Screening crystals of space group P3m1 by elastic constant C12

We look for a crystal with an elastic constant C12 of 157.87 GPa, within 5.00 GPa. There are 12 crystals of space group P3m1 to choose from. Each candidate is calculated on its own, with PET-MAD-S 1.6 in UPET. Earlier calculations give the volume per atom of each candidate. The table lists them.

| candidate | volume per atom (Å³) |
|---|---|
| Zr2MoCN2 | 11.69 |
| Ru2Mo2As3C | 13.96 |
| ScAlIn4As5N | 25.06 |
| Nb2Mo2CN3 | 10.57 |
| Ru3SiGe4 | 17.63 |
| AlGa3In2P6 | 22.07 |
| In8Sb3As2P3 | 29.66 |
| AlInSbAs | 28.92 |
| InB5Sb4As2 | 18.74 |
| YScIn2N4 | 15.78 |
| CdHgSeS | 27.51 |
| GaBAsP | 16.79 |

This rule holds for crystals of space group P3m1 in earlier results: if the volume per atom is larger, the elastic constant C12 is mostly lower. It guides the search. Candidate 1 is Ru2Mo2As3C. We get an elastic constant C12 of 74.19 GPa. The value is below the target. So the next crystal should have a smaller volume per atom. Nb2Mo2CN3 has 10.57 Å³, and it gives 157.23 GPa. So this crystal is the one we wanted. We stop.